### Crystals of space group C2: looking for a suitable formation energy

Here is the search for a formation energy of -1.17 eV/atom, within 0.10 eV/atom, among 10 crystals of space group C2. The formation energy was calculated for one candidate at a time, with r2SCAN in VASP 6.6.1. For each candidate, the mean nearest-neighbour distance is known from earlier work, and I've listed it below.

| candidate | mean nearest-neighbour distance (Å) |
|---|---|
| Si3SnO8 | 1.64 |
| AlIn3Cu2Au2Te8 | 2.65 |
| Zn2Ge2As3P | 2.39 |
| CsRb3Ga4S8 | 2.60 |
| HfTi5C2N2 | 2.11 |
| Hg2GeSnAs2P2 | 2.46 |
| Ta4RuOs3 | 2.69 |
| Ge2Se3S | 2.31 |
| HfWO5 | 1.90 |
| Li2TaNbO6 | 1.98 |

Among crystals of space group C2, a larger mean nearest-neighbour distance usually goes with a higher formation energy, at least in earlier results. That steered which candidates I picked.

1. The search began with Ta4RuOs3, giving -0.25 eV/atom.
2. Since the result is above the target, I picked Zn2Ge2As3P, whose mean nearest-neighbour distance is smaller, at 2.39 Å. It came out at -0.24 eV/atom.
3. Zn2Ge2As3P went the wrong way, contrary to the rule of thumb, which shows that the mean nearest-neighbour distance is not the whole story. Being above the target, this pointed towards a smaller mean nearest-neighbour distance, so I took HfTi5C2N2 next, with a mean nearest-neighbour distance of 2.11 Å, and got -1.21 eV/atom.

This crystal fits the target, so no further candidates needed checking.